Searching among crystals of three elements for a target electronic permittivity

Looking for an electronic permittivity of 2.946 within 0.200 among 12 crystals of three elements, calculating one candidate at a time with PBE in Quantum ESPRESSO.

From earlier calculations we already know the minimum direct gap for every candidate. Here they are:

| candidate | structure | minimum direct gap (eV) |
|---|---|---|
| B4PN3 | P-43m | 1.72 |
| CdCO3 | R-3c | 3.58 |
| CaHfO3 | cubic perovskite | 4.05 |
| SrZrO3 | cubic perovskite | 3.61 |
| RbCdF3 | cubic perovskite | 4.41 |
| PbTiO3 | cubic perovskite | 1.69 |
| K2PtCl4 | P4/mmm | 1.84 |
| InPS4 | I-4 | 2.44 |
| TaCu3Se4 | P-43m | 2.03 |
| NaBeAs | half-Heusler | 1.72 |
| InHO2 | Pmn2_1 | 1.77 |
| Mg2ZnO3 | Immm | 3.33 |

In earlier results for crystals of three elements, those with a larger minimum direct gap mostly showed a lower electronic permittivity. So we lean on the minimum direct gap when choosing.

1. We started with RbCdF3. Its electronic permittivity comes out at 2.402.
2. Below target. Next is SrZrO3, with a smaller minimum direct gap (3.61 eV). Result: 4.561.
3. The linear estimate points to a minimum direct gap of about 4.21 eV. Closest among the rest is CaHfO3, with 4.05 eV. Result: 4.389.

Search closed after three runs without a hit. Going by the results so far and the rule we used to steer the search, the crystal we want should have a minimum direct gap between 4.05 eV and 4.41 eV, but none of the remaining candidates falls in that window. The closest was RbCdF3, at 2.402.